Calculations with PBE, run in GPAW 26.7.0, were used to find the biaxial strain in the (0001) plane that brings the volume per atom of ZnSe (wurtzite) to 24.587 Å³, allowing a deviation of 0.100 Å³. For this question the available runs cover -3, -1.5, 0, +1.5 and +3 % only.

The search begins at -3 %, where the result is 22.507 Å³. Given that stretching a crystal usually gives it more volume, a result that is too low calls for a move toward 0 %. The run there gives 23.502 Å³. Taking a straight line through the previous two runs, the target falls at about +3.3 %, and the closest setting that can be used, +3 %, produces 24.523 Å³. The value is close enough to the target of 24.587 Å³, which ends the search after three runs.